I search for the biaxial strain in the (110) plane that brings the density of GaSb (zinc blende) to 5.301 g/cm³ ± 0.009 g/cm³, calculating with PBE+D3 in VASP 6.6.1. Available settings: -0.75, 0, +0.75 and +1.5 %. Calculations at other settings are not possible.

At 0 %, the result is 5.416 g/cm³.

The value so far is too high. Since stretching a crystal usually lowers its density, I moved to +1.5 %, which gives 5.301 g/cm³.

That is within the tolerance, so the search ends here.